Question: which shear strain between [100] and [010] gives GaAl3N4 (Pm) a band gap of 4.159 eV, to within 0.006 eV? Runs with VASP 6.6.1 at the r2SCAN level settle it. The possible settings are 0, +1.2, +2.4 and +3.6 %, and no others.

A first calculation at +1.2 % yields 4.124 eV. That is too low, and one run does not show which way to go, so a second run follows at +3.6 %. It gives 4.046 eV. A straight line through the last two runs reaches the target near +0.1 %. The nearest available setting, 0 %, gives 4.162 eV. The result is within tolerance, which ends the search after three runs.